For ZrTi4N5 (I4/m), the biaxial strain in the (001) plane giving a mean nearest-neighbour distance of 2.1124 Å (within 0.0010 Å) is determined by a series of MACE-MPA-0 runs in MACE. No settings other than -1, 0, +1 and +2 % were considered in the runs.

Starting at 0 %, a value of 2.0989 Å is obtained. The result is too low, and stretching a crystal usually moves its atoms apart. The next setting is therefore +2 %, for which 2.1127 Å is obtained. This meets the target: at +2 %, 2.1127 Å is obtained, after two runs in all.